To find a band gap of 2.2 eV within 0.2 eV among 10 crystals of space group P4/mmm that contain iodine, candidates are calculated one at a time with WC in FLEUR. Prior to these calculations, the structures were relaxed with PBEsol.

The mean atomic mass of each candidate is already known:

```
candidate   mean atomic mass (u)
SrLi4Se2I2                 58.57
Rb2IF                      79.21
LuBi2IO4                   97.98
NaInICl                    75.04
NaCuICl                    62.22
K4SrSe2I2                  72.86
SrCaSbI                    94.09
Na4SrSe2I2                 65.70
NaLiICl                    48.07
Na2IF                      47.97
```

Earlier results for crystals of space group P4/mmm that contain iodine show that those with a higher mean atomic mass mostly have a smaller band gap, which guides the choice.

First, SrCaSbI is calculated, giving 0.0 eV.

This is too low, so a crystal with a lower mean atomic mass follows: K4SrSe2I2 (72.86 u), which gives 1.8 eV.

A straight line through the last two points gives a mean atomic mass of about 68.14 u. We take Na4SrSe2I2, whose mean atomic mass of 65.70 u is nearest among those left, and obtain 2.1 eV.

This result is within tolerance of the target, so this is the crystal sought.